This section describes a search: at which strain along [1-100] under uniaxial stress does the uniaxial stress of Zr2WMoS8 (P3m1) come to -2.15 GPa, within 0.20 GPa? The calculations were done with PBE+D3(BJ), using VASP. Only the settings -1.5, -0.75, +0.75 and +1.5 % can be computed, and the search is restricted to these values.

At +0.75 %, the first calculation gives 1.11 GPa.

The result so far is too high, and more stretching needs more tensile stress. On that basis the search continues with -1.5 %, which returns -2.06 GPa.

That is close enough to the target of -2.15 GPa, and the search stops after two runs.